**A search among crystals that contain selenium for a given effective electron mass**

The target is an effective electron mass of 0.64 mₑ, within 0.01 mₑ, among 8 crystals that contain selenium. We evaluate the candidates singly with r2SCAN+D4 in VASP. We take the crystal structures as relaxed with PBE and do not relax them again.

Earlier calculations give the band gap of each candidate, as the table lists.

| candidate | structure | band gap (eV) |
|---|---|---|
| Na2Li2TeSe3 | P3m1 | 0.4 |
| Na2LiGa3Se3S3 | P31m | 1.3 |
| Ba3Se2S | P-6m2 | 2.4 |
| NaLi2Ga3Se3S3 | P31m | 1.2 |
| Mg3Se2S | P-6m2 | 2.4 |
| Mg4Te2SeS | P4mm | 1.5 |
| Na2Li2Se3O | P3m1 | 0.4 |
| Sr3Se2S | P-6m2 | 2.6 |

Among crystals that contain selenium, a larger band gap mostly goes with a larger effective electron mass, according to earlier results. The search uses this to pick the next candidate. Our first calculation, on Mg3Se2S, returns 0.48 mₑ. The result falls short of the target. We therefore pick Sr3Se2S, whose band gap is larger at 2.6 eV, and obtain 0.65 mₑ. It is the crystal the search is after, so no further candidate is checked.